Calculations with HSE06 in VASP 6.6.1 were run on one candidate at a time to find which of 9 point defects in crystals that contain carbon had a maximum gap near the Fermi level of 2.3 eV, within 0.1 eV. Earlier calculations had already given distance to the site's neighbours for every candidate. These values are listed below.

| candidate | crystal structure | defect | mean distance to neighbours (Å) |
|---|---|---|---|
| Mg2C3 | Pnnm | 8.33% O | 1.96 |
| Si2PbC3 | P3m1 | 5.56% B | 1.99 |
| CuCSN | R3m | I-doped, cell of 32 atoms | 2.51 |
| AgCSN | Pnnm | 25% Se | 1.81 |
| SiC2N4 | Pn-3m | Ge-doped, cell of 56 atoms | 1.61 |
| Al4CO4 | Cmc2_1 | 12.5% S | 2.19 |
| SiC | P3m1 | Ge-doped, cell of 70 atoms | 2.18 |
| C | diamond | Co-doped, cell of 54 atoms | 1.74 |
| Mg2C | antifluorite | Ag-doped, cell of 24 atoms | 2.45 |

The choice was guided by earlier results for point defects in crystals that contain carbon: in most of them, a larger distance to the site's neighbours came with a smaller maximum gap near the Fermi level.

The search began with Co-doped C, whose maximum gap near the Fermi level came out as 3.1 eV.

The value was too high. The search moved to a larger distance to the site's neighbours with Si2PbC3 with 5.56% B (1.99 Å), which gave 1.3 eV.

A straight line through the last two results put the target at a distance to the site's neighbours of about 1.85 Å. Of the remaining candidates, AgCSN with 25% Se came nearest, with 1.81 Å, and it gave 3.3 eV.

A straight line through the last two results gave about 1.90 Å for the distance to the site's neighbours at the target. The candidate left closest to this was Mg2C3 with 8.33% O, at 1.96 Å, and it gave 2.4 eV.

Its result lay close enough to the target of 2.3 eV, so this was the crystal that was looked for.